Search of crystals that contain magnesium for a wanted band gap

Which of these 14 crystals that contain magnesium has a band gap of 1.3 eV, give or take 0.2 eV? One candidate at a time, PBE+D3(BJ) calculations in CP2K answer that.

From earlier calculations, the volume per atom of each candidate is already known:

| candidate | volume per atom (Å³) |
|---|---|
| MgCdGe2As4 (I-4) | 25.141 |
| Mg4GeBr4 (P-43m) | 29.167 |
| SrMgF4 (P4/mmm) | 13.547 |
| MgAl2 (I4/mmm) | 17.674 |
| Mg3As2 (P-3m1) | 21.076 |
| MgInSe2I (P2/m) | 28.921 |
| MgZn2O3 (P6_3mc) | 12.166 |
| MgSnO2 (P2_1/m) | 16.405 |
| LiMgSn (half-Heusler) | 21.586 |
| NaMgF3 (cubic perovskite) | 12.091 |
| CaMg2Bi2 (P-3m1) | 29.613 |
| MgZn3Te4 (Amm2) | 29.539 |
| MgGeN2 (Pna2_1) | 12.042 |
| MgHg5Te3Se3 (P3m1) | 32.239 |

To pick the next candidate, it helps that earlier results for crystals that contain magnesium show the band gap mostly falling as the volume per atom rises: a larger volume per atom tends to mean a smaller band gap.

For MgCdGe2As4, the first candidate, the calculation gives 0.2 eV. To bring the value up, Mg3As2 is next, as its volume per atom is smaller (21.076 Å³). The result is 0.9 eV. From a linear estimate, the target should be near a volume per atom of 18.753 Å³. Among the remaining crystals, MgAl2 (17.674 Å³) is closest and gives 0.0 eV. That moved away from the target for MgAl2, so the rule based on volume per atom clearly has limits. With the last result too low, MgZn2O3 follows (volume per atom 12.166 Å³, which is smaller), and it gives 1.3 eV. With that, the search is over, since this crystal meets the target within tolerance.